The strain along [0001] under uniaxial stress at which NbAl5 (P6_322) reaches a given maximum zone-centre phonon frequency without LO shift

The question here is what strain along [0001] under uniaxial stress brings the maximum zone-centre phonon frequency without LO shift of NbAl5 (P6_322) to 368.66 cm⁻¹, within 1.00 cm⁻¹. Runs with PET-MAD-S 1.6 in UPET are used to find it. Calculations exist at -1.6, -0.8, 0, +0.8 and +1.6 %. Settings in between were not run.

The first run, at 0 %, gives 361.00 cm⁻¹.

That is too low, but one result alone does not tell which way to move. So the next run is at -0.8 %, which gives 368.92 cm⁻¹. That lies close enough to the target of 368.66 cm⁻¹, so no further runs are needed.